We want the shear strain between [110] and [001] at which the minimum direct gap of Mg4TiSnO8 (F-43m) comes to 2.91 eV, give or take 0.01 eV. Calculations with PBEsol in VASP should tell us. The settings available for runs are 0, +1.5, +3 and +4.5 %, and only those.

Starting point: 0 %, which gives 2.96 eV. Run one was already at the end of the range, and the value was too high. That leaves one direction to go, so the next run used +1.5 %. Result: 2.91 eV. The search ends here, since this is within the tolerance. Total: two runs.